Search over biaxial strain in the (110) plane for a set net spin moment per atom in Mn2Co2N (P4/mmm)

This entry looks for the biaxial strain in the (110) plane at which Mn2Co2N (P4/mmm) has a net spin moment per atom of 1.283 μB, within 0.010 μB. The runs use PBEsol in GPAW 26.7.0. No setting other than -2, -1, 0, +1 and +2 % is open for a run.

Starting at 0 % gives a value of 1.156 μB. The result is too low. With only one point, the direction is unknown. A second run at −2 % gives 1.065 μB. The last two points, joined by a straight line, meet the target at about +2.8 %. The closest setting on offer is +2 %. There the value is 1.318 μB. The next setting comes from a straight line through the last two runs, which gives about +1.4 %. The nearest available choice is +1 %. The run there gives 1.249 μB. Between +1 % and +2 % there is no further setting. The target of 1.283 μB lies between their two results. Each misses it by more than the tolerance. The closer is +1 %, giving 1.249 μB. A linear estimate places the target near +1.5 %.